Search over biaxial strain in the (111) plane for the target strain normal to the plane of ZnCd3O4 (P-43m)

The goal is the biaxial strain in the (111) plane that brings the strain normal to the plane of ZnCd3O4 (P-43m) to 0.53 %, with a tolerance of 0.10 %. The runs use PBE in VASP 6.6.1. The search is limited to the settings -1, -0.5, +0.5 and +1 %.

We start at −1 % and obtain 1.04 %.

The current result is too high, and a crystal that is stretched in a plane usually gets thinner across it. The next run therefore uses −0.5 % and yields 0.52 %.

With the result inside the tolerance around the target of 0.53 %, the search finishes after two runs.